The uniaxial stress of Si3Ge3N8 (R3) should come to -3.516 GPa, within 0.600 GPa. I search over the strain along [0001] under uniaxial stress, with PET-OMAD-S in UPET 0.3.1. Only -1.5, -0.75, +0.75 and +1.5 % can be computed, so I stay with those.

First run, at +0.75 %: 2.953 GPa. I need to correct a value that is too high. Given that more stretching needs more tensile stress, the setting to try is -0.75 %. It yields -3.102 GPa. That is within the tolerance, so I stop here.